Among 13 crystals of four elements, we look for one whose volume per atom equals 9.596 Å³, within 0.400 Å³, calculating one candidate after another with PBEsol in VASP. The table below lists the known mean atomic mass for every candidate.

```
candidate,mean atomic mass (u)
Mg2Sn2Te3S (Pmmm),87.61
ZrHfN2O (I4mm),62.75
Sc3AlIn2N6 (Pmm2),39.63
NaZnHCl2 (Pmmm),32.06
ZrSi3Ge2C2 (Cm),43.10
MnZnC2O6 (R-3),24.03
AlGa4InN6 (P3m1),42.06
LaAl2BiO6 (P4/mmm),49.78
Co2Cu2PtIr (P3m1),105.38
Ti3Al6Ni2W (P2/m),50.56
Zn2GaAgO4 (P2/m),46.54
ZnSnPbS3 (P3m1),81.24
Si2Ge3PbN8 (C2),42.38
```

The search draws on earlier results for crystals of four elements, which show that a higher mean atomic mass mostly comes with a larger volume per atom. For the first candidate, Co2Cu2PtIr, the calculation yields a volume per atom of 12.438 Å³. The result lies above the target. We move to a lower mean atomic mass and take Mg2Sn2Te3S (87.61 u), which yields 26.737 Å³. With Mg2Sn2Te3S, the result moves the wrong way despite the rule of thumb. Other factors besides the mean atomic mass matter, and the search goes on. Since the value is too high, the next choice is MnZnC2O6, with a lower mean atomic mass of 24.03 u. The calculation returns 9.708 Å³. This meets the target of 9.596 Å³, and the search stops after three runs.